**Biaxial strain in the (001) plane required for a given density in CoNi4Si10 (C2/m)**

The biaxial strain in the (001) plane at which CoNi4Si10 (C2/m) attains a density of 4.757 g/cm³, within 0.004 g/cm³, is sought through calculations with MACE-MPA-0 in MACE. Values exist only at -1, -0.5, 0, +0.5 and +1 %, with no intermediate settings.

The first run, at 0 %, gives 4.776 g/cm³. It is known that stretching a crystal usually lowers its density. As the value obtained so far is too high, +0.5 % is chosen next and yields 4.756 g/cm³.

The result matches the target of 4.757 g/cm³ within the tolerance, so the search ends after two runs. The exact target of 4.757 g/cm³ corresponds, by interpolation, to about +0.475 %.